**Going through sheets that contain titanium to match a work function**

Let's search 12 sheets that contain titanium for one whose work function comes to 5.649 eV, within 0.030 eV, calculating one candidate at a time with rev-vdW-DF2 in VASP. Earlier calculations have the mean nearest-neighbour distance for all the candidates, listed below.

<table>
<tr><th>candidate</th><th>form</th><th>mean nearest-neighbour distance (Å)</th></tr>
<tr><td>TiSeS</td><td>single layer</td><td>2.459</td></tr>
<tr><td>TiCrS4</td><td>2 layers</td><td>2.355</td></tr>
<tr><td>ZrTiTe4</td><td>2 layers</td><td>2.809</td></tr>
<tr><td>TiFeCl6</td><td>single layer</td><td>2.374</td></tr>
<tr><td>TiMoTe4</td><td>single layer</td><td>2.746</td></tr>
<tr><td>TiS2</td><td>single layer</td><td>2.439</td></tr>
<tr><td>Zr2TiWSe8</td><td>2 layers</td><td>2.587</td></tr>
<tr><td>TiPbTe3</td><td>single layer</td><td>2.877</td></tr>
<tr><td>HfTiSe2S2</td><td>2 layers</td><td>2.499</td></tr>
<tr><td>Ti2PTe2</td><td>3 layers</td><td>2.596</td></tr>
<tr><td>TiSn2Se6</td><td>2 layers</td><td>2.637</td></tr>
<tr><td>Zr2TiSe6</td><td>2 layers</td><td>2.622</td></tr>
</table>

We can lean on earlier results here. For sheets that contain titanium, a larger mean nearest-neighbour distance mostly comes with a smaller work function.

Our first calculation is for Ti2PTe2, which comes to 5.152 eV.

Below the target. Next is TiFeCl6, whose mean nearest-neighbour distance is smaller at 2.374 Å, giving 5.971 eV.

A linear estimate from the last two results suggests a mean nearest-neighbour distance of roughly 2.461 Å. The nearest remaining candidate is TiSeS, with 2.459 Å, and it gives 5.628 eV.

Here we have it: this crystal is the one we wanted.